**Finding the biaxial strain in the (010) plane at which Si2GeSn3N8 (Pm) reached a chosen minimum direct gap**

Our goal was a minimum direct gap of 1.42 eV, within 0.02 eV, for Si2GeSn3N8 (Pm). The question was which biaxial strain in the (010) plane gave this, and we found out by calculation with optB88-vdW in SIESTA. Before these calculations, the crystal structures had been relaxed with PBEsol. We could only run calculations at -1.5, -0.75, 0, +0.75 and +1.5 %, so we limited the search to these settings.

At 0 %, the first calculation gave 1.26 eV.

Too low. One run did not tell us the direction, so we made a second one at -1.5 % and got 1.41 eV. Since this was close enough to the target of 1.42 eV, no further runs were needed.